### Finding the biaxial strain in the (111) plane at which MgO (rock salt) reaches a target minimum direct gap

At what biaxial strain in the (111) plane is the minimum direct gap of MgO (rock salt) 4.249 eV, to within 0.030 eV? We find out with PBE calculations in VASP. Runs are possible only at -1.6, -0.8, 0, +0.8 and +1.6 %.

The first try uses 0 % and yields 4.490 eV. That is too high. One run does not show which way to go, so a second run follows at -1.6 %. It gives 4.684 eV. A straight line through the last two runs reaches the target near +1.99 %. The nearest available setting is +1.6 %, which gives 4.138 eV. A linear estimate places the target at about +0.95 %. Since +0.8 % is the nearest available setting, the next run uses it and gives 4.313 eV. The target, 4.249 eV, falls between two neighbouring settings, +0.8 % and +1.6 %. Neither result lies within the tolerance, so no setting fits. +0.8 % comes nearest with 4.313 eV. By linear interpolation, the target corresponds to about +1.09 %.

All runs described above appear here in the order of their execution.

| strain (%) | minimum direct gap (eV) |
|---|---|
| 0 | 4.490 |
| -1.6 | 4.684 |
| 1.6 | 4.138 |
| 0.8 | 4.313 |